At what biaxial strain in the (001) plane does the Poisson's ratio of Sn (diamond) come to 0.279, within 0.001? To answer this, we carried out PBEsol calculations with Quantum ESPRESSO. The setting can take only the values -1, -0.5, 0, +0.5 and +1 %, and no other values were available for the calculations.

We started at +1 %, which gives 0.273. Because the first run was made at an extreme setting and its value came out too low, the search can move in one direction only. With +0.5 %, the result is 0.276.

Fitting a straight line to the last two points gives an estimate of about 0.00 %. The next run is at the nearest available setting, 0 %, and gives 0.280. This value is close enough to the target of 0.279, and no further runs are needed.